**Tuning the thickness of a film with (10-10) faces to reach a chosen mean nearest-neighbour distance in MgO (wurtzite)**

Which thickness of a film with (10-10) faces brings the mean nearest-neighbour distance of MgO (wurtzite) to 1.9285 Å? We accept anything within 0.0020 Å. To find out, we run r2SCAN in VASP 6.6.1. There are runs at 5.7, 8.6, 11.4 and 14.3 Å. Those are the only settings we can use.

The search begins at 5.7 Å, which gives 1.8910 Å. At the extreme setting used first, the computed value is too low. The remaining settings lie on a single side, and 8.6 Å is taken next. It gives 1.9145 Å. The trend is right. We just need more of it, so we run at 14.3 Å. That gives 1.9361 Å. Between 8.6 Å and 14.3 Å the value crosses the target. We try 11.4 Å in that range and get 1.9273 Å. This meets the target 1.9285 Å within the tolerance. No more runs are needed.